Among 11 crystals of space group C2/m that contain silver, which one has a maximum zone-centre phonon frequency without LO shift of 303 cm⁻¹, within 20 cm⁻¹? Calculations with PBEsol in the unnamed code check one candidate at a time.

Each candidate has a known mean nearest-neighbour distance from earlier calculations. See the table.

```
candidate   mean nearest-neighbour distance (Å)
TaAg5                                    2.7875
Nb4Ag2O11                                1.8924
Cs2CuAgO2                                2.2365
LiTa2AgTe6                               2.7775
Ag2Mo3                                   2.6103
CsAg3S2                                  2.6449
Al5Ag                                    2.8220
Cd2Ag3BiO6                               2.0958
AlGa2Ag3O6                               1.9760
NiCuAg2Sn4                               2.6103
Na2Ag3Cl5                                2.7298
```

Among crystals of space group C2/m that contain silver, earlier results link mean nearest-neighbour distance and maximum zone-centre phonon frequency without LO shift. A larger mean nearest-neighbour distance mostly means a lower maximum zone-centre phonon frequency without LO shift. We pick candidates on that basis.

LiTa2AgTe6 is calculated first. Its maximum zone-centre phonon frequency without LO shift is 446 cm⁻¹. Above the target. The next candidate, Al5Ag, has a larger mean nearest-neighbour distance of 2.8220 Å. It gives 302 cm⁻¹. The result meets 303 cm⁻¹. This is the crystal we sought, found after two runs.